# Crystals of space group R-3: a search on band gap

Target: a band gap of 2.07 eV, within 0.20 eV. The candidates are 12 crystals of space group R-3. We run r2SCAN calculations in VASP, one crystal after another.

For each candidate, the mean nearest-neighbour distance is known from earlier calculations. The table lists these values.

```
candidate  mean nearest-neighbour distance (Å)
LaPb2BiO6                                2.231
MgSiO3                                   1.810
MgSnO3                                   2.040
TiFeBi2O6                                2.071
La3Rh2                                   2.926
SnPbB2O6                                 1.566
BaSnF6                                   2.083
MgGeO3                                   1.897
TiZnCl6                                  2.366
CaCdC2O6                                 1.499
Sc3AlO6                                  1.990
LaScB2O6                                 1.561
```

For crystals of space group R-3, earlier results link mean nearest-neighbour distance and band gap. As the mean nearest-neighbour distance rises, the band gap usually falls. The choice follows that link.

For Sc3AlO6, the first candidate, we get 4.64 eV. The result is above the target. The next candidate should have a larger mean nearest-neighbour distance. We take TiZnCl6, whose mean nearest-neighbour distance is 2.366 Å, and get 2.07 eV. This crystal matches the target within the tolerance. The search is done.